Matching a wanted band gap within crystals of space group I-4

Among 12 crystals of space group I-4, one with a band gap of 2.03 eV, within 0.20 eV, is sought. Calculations use r2SCAN in VASP, for one candidate at a time. These calculations start from structures relaxed beforehand with PBE.

The known mean atomic mass of the candidates is as follows.

| candidate | mean atomic mass (u) |
|---|---|
| Ba2WMoO8 | 57 |
| Zr5SiN8 | 43 |
| SiSnS4 | 46 |
| BaSrRuPbO6 | 63 |
| Zr2SiPbO8 | 45 |
| Hf5SiN8 | 74 |
| ZrHfSiGeO8 | 42 |
| AgGe2BiP4 | 73 |
| TiSiO4 | 23 |
| Ga2CdS4 | 54 |
| AlGaAg2S4 | 55 |
| ScTi2TaO8 | 37 |

Earlier results for crystals of space group I-4 show that those with a higher mean atomic mass mostly have a smaller band gap. This guides the choice of candidate.

1. SiSnS4 is calculated first. It gives 2.64 eV.
2. The value exceeds the target. A higher mean atomic mass is called for. Ga2CdS4 has 54 u and gives 2.52 eV.
3. Too high. The next candidate should have a higher mean atomic mass. Ba2WMoO8, at 57 u, gives 4.53 eV.
4. The result for Ba2WMoO8 moved away from the target. This goes against the rule of thumb. So the mean atomic mass is not all that counts. The search goes on. Since the result is too high, Hf5SiN8 comes next. Its mean atomic mass of 74 u is higher. The calculation gives 2.14 eV.

This is the crystal that was looked for. The search took four runs.